Which of 11 crystals that contain phosphorus has a minimum direct gap of 1.35 eV, within 0.04 eV? Runs with rMGGAC in VASP 6.6.1 test one candidate at a time. The structures used here come from a relaxation with r2SCAN. That step came first.

The mean atomic mass is already known for each candidate:

| candidate | structure | mean atomic mass (u) |
|---|---|---|
| CuPN2 | I-42d | 30.6 |
| Ga4SbAsP2 | I-42m | 67.2 |
| In4SbAsP2 | I-42m | 89.7 |
| InP | zinc blende | 72.9 |
| CsZnP | P-6m2 | 76.4 |
| SrPH | R3m | 39.9 |
| NaSrP | half-Heusler | 47.2 |
| InP | P4_2/mnm | 72.9 |
| GaAlP2 | I-42d | 39.7 |
| AlIn2P3 | P3m1 | 58.3 |
| Al2CuPSe2 | I-4m2 | 51.1 |

Earlier results for crystals that contain phosphorus show a trend. Those with a higher mean atomic mass mostly have a smaller minimum direct gap. This guides the choice of candidates. Run 1 is for AlIn2P3. It gives 2.47 eV. Above the target. Next candidate: In4SbAsP2, with a higher mean atomic mass of 89.7 u. Result: 1.15 eV. The result is too low. Next is a crystal with a lower mean atomic mass: InP (zinc blende), with 72.9 u. It gives 1.99 eV. Too high. So the next candidate has a higher mean atomic mass. This is CsZnP, at 76.4 u. Result: 1.68 eV. Search ended. Based on the results so far and the search rule, the wanted crystal should have a mean atomic mass between 76.4 u and 89.7 u. No untried candidate lies in this range. The closest result was that of In4SbAsP2, with 1.15 eV.